At which biaxial strain in the (0001) plane does the volume per atom of MgCd2Te3 (P3m1) reach 33.56 Å³, within 0.06 Å³? Calculations with PBEsol in VASP 6.6.1 are used to answer this. Calculations are available at -1, 0, +1 and +2 % and at no other settings.

At +1 %, the starting point, the result is 34.33 Å³.

It is known that stretching a crystal usually gives it more volume. Given a value that is too high, the search turns to −1 %, where the result is 33.55 Å³. That is close enough to the target of 33.56 Å³, so no further run is needed.